AlIn3O6 (R3): setting the bulk modulus by changing the share of In replaced by Ga

For AlIn3O6 (R3), the share of In replaced by Ga is changed until the bulk modulus is 224.0 GPa, within 2.0 GPa. All runs are done with PBEsol in the unnamed plane-wave code. Only the values 0, 33.3, 66.7 and 100 % can be sampled in the calculations.

The starting point is 33.3 %. It gives 178.9 GPa.

Too low so far. To find the direction, a second run is made at 66.7 %, giving 205.0 GPa.

A straight line through the last two runs reaches the target at about 91 %. The nearest available setting is 100 %, which gives 225.0 GPa.

This is within the tolerance of the target. The search ends here.